Here we search 11 crystals of three elements for an effective hole mass of 0.70 mₑ, allowing 0.06 mₑ. The calculations use mBJ in VASP 6.6.1 and treat one candidate at a time. All structures had first been relaxed with r2SCAN, and the calculations were then done on those structures.

The following table gives the band gap for each candidate, as obtained in earlier calculations.

```
candidate,structure,band gap (eV)
LaTlSe2,R-3m,1.99
ZrSiC2,R3m,1.54
MgZnO2,Cm,3.91
V2Zn3O8,Cmce,3.41
GeSn3Se4,Imma,0.73
AlIn2Sb3,Imm2,0.82
SrCa2S3,P-3m1,3.48
SnSiO4,I4_1md,4.24
MgSc2S4,spinel,2.51
YSc2N3,C2/c,1.02
LiAuTe4,P2/c,0.48
```

The choice is guided by what earlier results show for crystals of three elements. Within this group, a larger band gap mostly comes with a larger effective hole mass.

Our starting candidate is AlIn2Sb3. Its effective hole mass turns out to be 0.14 mₑ. Since the value is too low, the next candidate should have a larger band gap. We take LaTlSe2, with 1.99 eV, which gives 0.43 mₑ. From a linear estimate based on the last two runs, the target should lie at a band gap near 3.08 eV. The closest candidate left is V2Zn3O8, with 3.41 eV. Its result is 2.09 mₑ. The last two results give a linear estimate. The target should lie at a band gap of about 2.22 eV. Among those left, MgSc2S4 is closest at 2.51 eV. It yields 0.73 mₑ. That matches the target of 0.70 mₑ, so this is the crystal we wanted, and the search is complete after four runs.